The biaxial strain in the (001) plane at which TiSi2 (Fddd) reaches a chosen volume per atom

The question is which biaxial strain in the (001) plane gives TiSi2 (Fddd) a volume per atom of 13.621 Å³, to within 0.060 Å³, and it is answered by PET-OMAD-S calculations in UPET. Calculations are available only at -2.4, -1.2, 0, +1.2 and +2.4 %, so the answer has to be chosen from among these settings.

At 0 %, the first run gives a value of 13.788 Å³.
As the value we have is too high, we use the fact that stretching a crystal usually gives it more volume to decide where to go next. This points to -1.2 %, for which the calculation gives 13.511 Å³.
The target of 13.621 Å³ lies between the results for -1.2 % and 0 %, which are neighbouring settings, yet neither result is within the tolerance. The closer of the two is -1.2 %, with 13.511 Å³, and a straight line between the two results reaches the target at about -0.7 %.